### Matching a target ionisation energy within films that contain antimony

The task is to find, among 12 films that contain antimony, one with an ionisation energy of 5.00 eV ± 0.05 eV. The candidates are calculated one after another with PBEsol in VASP 6.6.1. The table below gives the mean nearest-neighbour distance of every candidate, taken from earlier calculations.

| candidate | crystal structure | film | mean nearest-neighbour distance (Å) |
|---|---|---|---|
| Ga2In3Sb2As3(11-20) | R3m | 6.5 Å | 2.584 |
| K3Sb(0001) | P6_3/mmc | 21.4 Å | 3.517 |
| GaIn2SbAs2(11-20) | P3m1 | 4.3 Å | 2.544 |
| AlGa2InSb4(11-20) | P3m1 | 6.6 Å | 2.667 |
| AlInBSb3(010) | Cm | 4.2 Å | 2.384 |
| Ga5Sb4As(010) | Cm | 8.5 Å | 2.561 |
| Mg4AlSb(11-20) | R-3m | 4.7 Å | 2.763 |
| AlGa2Sb2P(11-20) | P3m1 | 6.3 Å | 2.504 |
| NaLiSb2Se4(010) | Cm | 14.3 Å | 2.627 |
| CaZn2Sb2(10-11) | P-3m1 | 6.8 Å | 2.710 |
| Ga2In3SbAs4(100) | Imm2 | 4.2 Å | 2.510 |
| AlGaInBiSb4(100) | I-4 | 6.4 Å | 2.703 |

For films that contain antimony, earlier results suggest that a larger mean nearest-neighbour distance usually comes with a lower ionisation energy, so the choice follows that trend.

We start with Ga2In3Sb2As3(11-20), which gives 4.81 eV. Since the value falls short of the target, we turn to a crystal with a smaller mean nearest-neighbour distance, Ga2In3SbAs4(100) (2.510 Å). Its result is 4.93 eV. From a linear estimate, the target corresponds to a mean nearest-neighbour distance of roughly 2.467 Å. We therefore calculate AlGa2Sb2P(11-20), whose mean nearest-neighbour distance of 2.504 Å is nearest to this, and obtain 4.98 eV. Since this value is within the tolerance of the target, the crystal is the one sought, found after three runs.